There are 16 crystals of two elements to choose from. The aim is an effective electron mass of 0.16 mₑ, within 0.02 mₑ. Candidates are calculated one after the other with rVV10 in the unnamed plane-wave code. For each candidate, the band gap has already been calculated. We collect these values here.

| candidate | structure | band gap (eV) |
|---|---|---|
| CdI2 | P4_2/nmc | 1.690 |
| WS2 | P6_3/mmc | 0.942 |
| CF4 | C2/c | 9.010 |
| MoS2 | P6_3/mmc | 0.829 |
| PbBr2 | P6_3mc | 2.241 |
| PbS | rock salt | 0.439 |
| SnF4 | C2/c | 2.738 |
| MgCl2 | CdI2 type | 5.108 |
| CO2 | Cmce | 6.239 |
| CO2 | Pnma | 6.286 |
| SiF4 | C2/c | 7.460 |
| MoSe2 | R3m | 0.796 |
| WTe2 | P6_3/mmc | 0.799 |
| CsF | rock salt | 5.120 |
| SnSe | Cmcm | 0.459 |
| SnO | Cmce | 1.345 |

We draw on earlier results for crystals of two elements. In these, a larger band gap usually comes with a larger effective electron mass. The search is guided accordingly.

1. The starting candidate is MgCl2. The value obtained is 0.36 mₑ.
2. The result lies above the target. We therefore turn to a crystal with a smaller band gap: PbBr2, at 2.241 eV. Its value is 0.40 mₑ.
3. Contrary to the guide, PbBr2 took us further from the target. Evidently the band gap does not decide everything. We go on. We need to come down, so we try a smaller band gap: SnSe at 0.459 eV, which gives 0.22 mₑ.
4. The value is too high. A smaller band gap is called for, so PbS comes next (0.439 eV). The result is 0.15 mₑ.

The search is complete after four runs. This is the crystal sought.